In this example, the share of S replaced by Te is sought at which the formation energy of Cd3SeS2 (Cm) reaches -0.534 eV/atom, within 0.006 eV/atom. The question is answered by calculations with SevenNet-l3i5 in SevenNet. The choice of settings is limited, since a run can be set up only at 0, 25, 50, 75 and 100 %.

The first run is made at 0 %, and a value of -0.633 eV/atom is obtained. The first run was made at an end of the range, and the value obtained was too low. Only the settings on one side therefore remain, so 50 % is tried next. It gives -0.559 eV/atom. A linear estimate from the last two runs puts the target at about 67 %. Since the nearest setting that can be used is 75 %, the next run is made there. It gives -0.532 eV/atom. The difference from the target, -0.534 eV/atom, is now within the tolerance, so the search can be ended.